Finding the strain along [111] under uniaxial stress at which GaN (zinc blende) reaches a target density

Which strain along [111] under uniaxial stress gives GaN (zinc blende) a density of 5.864 g/cm³, allowing 0.006 g/cm³? The answer comes from calculations with PBE, run in VASP 6.6.1. Runs can only be done at 0, +0.75, +1.5 and +2.25 %. Nothing in between is available.

We start at +1.5 % and obtain 5.848 g/cm³. The value so far is too low. Since stretching a crystal usually lowers its density, the next run moves to 0 %, which gives 5.907 g/cm³. From a linear estimate through the last two points, the target lies near +1.09 %. The closest available setting, +0.75 %, yields 5.878 g/cm³. Between the neighbouring settings +0.75 % and +1.5 % the result passes 5.864 g/cm³, yet neither lands within the tolerance. +0.75 % is nearer, at 5.878 g/cm³. By straight-line interpolation, the target would be reached at about +1.10 %.